**Finding the strain along [1-100] under uniaxial stress that gives GaSe (P6_3/mmc) a set transverse strain**

At which strain along [1-100] under uniaxial stress does the transverse strain of GaSe (P6_3/mmc) come to 0.34 %, within 0.03 %? We find out with rVV10 in the unnamed plane-wave code. Only a fixed set of settings is available: -1.5, -0.75, +0.75 and +1.5 %.

Run one uses +0.75 % and yields -0.16 %. Our current result is too low. Because a crystal that is stretched in one direction usually shrinks across it, we choose -1.5 % next. That run gives 0.33 %. This is close enough. We end the search here.